Screening crystals that contain tin by Debye temperature

The task is to find, among 11 crystals that contain tin, a crystal whose Debye temperature is 665.76 K within 20.00 K. The calculations use PBEsol in VASP 6.6.1. They are done one candidate at a time.

The following table lists the mean nearest-neighbour distance of the candidates. All values come from earlier calculations.

\begin{tabular}{lr}
\hline
candidate & mean nearest-neighbour distance (Å) \\
\hline
SiGeSn2O8 (Immm) & 1.86 \\
Ti4PdPt3Sn4 (P-43m) & 2.65 \\
Si5SnN8 (R-3m) & 1.84 \\
AuPdSn (I4/mmm) & 2.75 \\
CsSn2AsBr2 (P-6m2) & 3.14 \\
Hf4Zn3SnO12 (Im-3) & 2.08 \\
CsRbSnBr6 (F-43m) & 2.88 \\
SnPbSe2 (R-3m) & 3.00 \\
MgSnSeC (R3m) & 2.25 \\
Na2SnO3 (Cmcm) & 2.07 \\
HfSiGeSnO8 (Pm) & 1.90 \\
\hline
\end{tabular}

The trend holds within crystals that contain tin. Earlier results link a larger mean nearest-neighbour distance to a lower Debye temperature in most cases. So the mean nearest-neighbour distance guides the choice.

1. The first candidate is HfSiGeSnO8. Its Debye temperature comes out as 624.64 K.
2. Below the target, so we move to a smaller mean nearest-neighbour distance. Si5SnN8 (1.84 Å) yields 1039.61 K.
3. Too high. The next choice is SiGeSn2O8, whose mean nearest-neighbour distance is larger, at 1.86 Å. Its result is 652.72 K.

This is the crystal we wanted. No further candidates are needed.